For HfNi2Si2 (I4/mmm), the density depends on biaxial strain in the (100) plane. The aim is a value of 8.723 g/cm³, within 0.010 g/cm³. The calculations are done with PET-MAD-S 1.6 in UPET 0.3.1. The settings at which a calculation may be performed are restricted to 0, +1, +2 and +3 %.

A first calculation at 0 % gives 8.803 g/cm³. So far the result was too high. It is known that stretching a crystal usually lowers its density. That pointed to +1 % as the next setting. The run gave 8.718 g/cm³. The target is 8.723 g/cm³, and this is within the tolerance. We stop here.